**Which strain along [010] under uniaxial stress gives TiO2 (C2/m) the volume per atom we want?**

At which strain along [010] under uniaxial stress does the volume per atom of TiO2 (C2/m) reach 11.877 Å³, within 0.008 Å³? I answer this with Buckingham calculations in LAMMPS. Runs are available at -3, -2, -1 and 0 % and at no other setting.

My first run, at 0 %, gives 11.936 Å³. With the value too high, I look at what we know: stretching a crystal usually gives it more volume. This points me to −2 %, and that run gives 11.827 Å³. The linear estimate from the last two runs is about −1.1 %. I use −1 %, the nearest available setting, which gives 11.879 Å³. This meets the target of 11.877 Å³ within the tolerance, and the search stops.